Screening crystals of three elements for minimum direct gap

This section identifies which of 12 crystals of three elements has a minimum direct gap of 2.327 eV, within 0.100 eV. The minimum direct gap is calculated for one candidate at a time with PBE in Quantum ESPRESSO 7.5. The geometries used here come from an earlier relaxation with LDA.

The candidates and their previously known mean atomic mass are as follows.

\begin{tabular}{lrr}
\hline
candidate & structure & mean atomic mass (u) \\
\hline
IrSbS & Pmn2\_1 & 115.35 \\
Y3Al5N8 & Cmm2 & 32.11 \\
W3MoO12 & P4/mmm & 52.47 \\
ZrSiO4 & I4\_1/amd & 30.55 \\
Al3InN4 & Pm-3m & 31.47 \\
Sn4Se3S5 & R3m & 72.67 \\
ScGa2N3 & P3m1 & 37.74 \\
KNbO3 & P4mm & 36.00 \\
ZrHf3O8 & C2/m & 62.89 \\
YCoO3 & R-3c & 39.17 \\
Li5AuCl6 & C2/m & 37.03 \\
MgZnSe2 & P6\_3mc & 61.91 \\
\hline
\end{tabular}

The choice of candidates rests on a trend seen in earlier results for crystals of three elements, where a higher mean atomic mass mostly comes with a smaller minimum direct gap.

KNbO3 is taken first and gives 2.477 eV. A result above the target calls for a crystal with a higher mean atomic mass. The next candidate, ScGa2N3 (37.74 u), gives 2.304 eV. With its result inside the tolerance, this crystal is the one sought, and no further candidates are examined.